Which share of Mn replaced by Fe gives MnCoP (Pnma) a mean nearest-neighbour distance of 2.2304 Å within 0.0040 Å? Runs with PBEsol in VASP answer this. Only the settings 0, 25, 50, 75 and 100 % are available for runs.

Starting at 75 %, the result is 2.1749 Å.

The value is too low, and the direction is not yet known. A second run at 25 % gives 2.2112 Å.

Correct direction but too small a step. Run at 0 % gives 2.2297 Å.

That matches 2.2304 Å within tolerance, and the search stops here, after three runs.